The task is to find which of 8 crystals of space group P4/mmm has a maximum zone-centre phonon frequency without LO shift of 249.15 cm⁻¹, to within 20.00 cm⁻¹. The maximum zone-centre phonon frequency without LO shift is calculated for one candidate at a time with PBEsol in VASP 6.6.1.

Earlier calculations give the following values of mean nearest-neighbour distance for the candidates.

| candidate | mean nearest-neighbour distance (Å) |
|---|---|
| NbWSi4 | 2.634 |
| GdYN2 | 2.445 |
| MgCdTeSe | 2.877 |
| Ca2MgAsN | 2.417 |
| CsCd4AsN2 | 2.548 |
| Ca2HfSnO6 | 2.181 |
| NaMg4As2P | 2.739 |
| RbN3 | 1.657 |

For crystals of space group P4/mmm, previous results indicate that the maximum zone-centre phonon frequency without LO shift is mostly lower where the mean nearest-neighbour distance is larger. The choice of the next candidate follows this trend.

Starting with Ca2MgAsN, the maximum zone-centre phonon frequency without LO shift comes out at 551.16 cm⁻¹. Being too high, this points towards a larger mean nearest-neighbour distance. The candidate NbWSi4, with a mean nearest-neighbour distance of 2.634 Å, gives 407.55 cm⁻¹. The straight line through the two latest results meets the target at a mean nearest-neighbour distance of about 2.873 Å. Among the remaining crystals MgCdTeSe, with 2.877 Å, is closest, and its result is 206.02 cm⁻¹. From the last two results, a linear estimate puts the target at a mean nearest-neighbour distance of roughly 2.825 Å. Among those left, NaMg4As2P is nearest with 2.739 Å. It yielded 321.52 cm⁻¹. Outcome: no match found. The guiding rule, taken together with the results so far, places the mean nearest-neighbour distance of the required crystal between 2.739 Å and 2.877 Å. No untried candidate lies in that interval. Closest result recorded: MgCdTeSe, with 206.02 cm⁻¹.